Finding the pressure that gives SrTiO3 (cubic perovskite) a target lattice parameter a

The goal is the pressure that brings the lattice parameter a of SrTiO3 (cubic perovskite) to 3.867 Å, within 0.002 Å. We calculate with PBEsol in VASP 6.6.1. The data set contains runs at 0, 1.5, 3, 4.5 and 6 GPa only.

At 0 GPa, the first calculation yields 3.896 Å. The value so far is too high. Since pressure usually shortens the lattice parameters, the search moves to 3 GPa, which gives 3.876 Å.

A linear estimate from the last two runs puts the target near 4.3 GPa. We run at 4.5 GPa, the closest setting available, and obtain 3.866 Å. That matches the target of 3.867 Å within the tolerance, and the search ends after three runs.

Here, in chronological order, are all the runs covered above.

\begin{tabular}{lr}
\hline
pressure (GPa) & a (Å) \\
\hline
0 & 3.896 \\
3 & 3.876 \\
4.5 & 3.866 \\
\hline
\end{tabular}